The target is a density of 8.232 g/cm³, within 0.200 g/cm³. The candidates are 12 crystals of space group P-3m1 that contain nitrogen. One candidate at a time is calculated with PBEsol in VASP. The table gives the known mean atomic mass for every candidate.

```
candidate  mean atomic mass (u)
TaNb2N3                      68
Nb3CN2                       53
Nb4CN3                       53
Ti2NCl                       36
Al2Mo4CN                     58
MgBe2N2                      14
ZnCdC2N4                     32
Zr4Sn2CN                     79
HfMo2N3                      69
HfCrN2                       65
Nb2VN3                       46
YAlN2                        36
```

The choice of candidate follows a rule for crystals of space group P-3m1 that contain nitrogen. In earlier results, a higher mean atomic mass mostly came with a higher density.

The first candidate is Nb2VN3. Its density comes out as 7.846 g/cm³. The result falls short. Next comes Nb3CN2, with a higher mean atomic mass of 53 u. The calculation gives 8.263 g/cm³. This is the crystal sought. The search stops after two runs.